At which strain along [1-100] under uniaxial stress does GeO2 (P3_221) have a transverse strain of 0.34 %? A deviation of up to 0.04 % is accepted. The search uses PBEsol calculations run in VASP 6.6.1. Calculations can be performed at -1.5, -0.75, +0.75 and +1.5 % and at no other setting.

A first run at +0.75 % gives -0.18 %. Status: the value is too low. Known relation: a crystal that is stretched in one direction usually shrinks across it. Next setting: -0.75 %. Result: 0.16 %. By a straight line through the last two points, the target lies near -1.54 %. -1.5 % is the nearest setting available. It yields 0.33 %. The tolerance is met. The search concludes with three runs in total.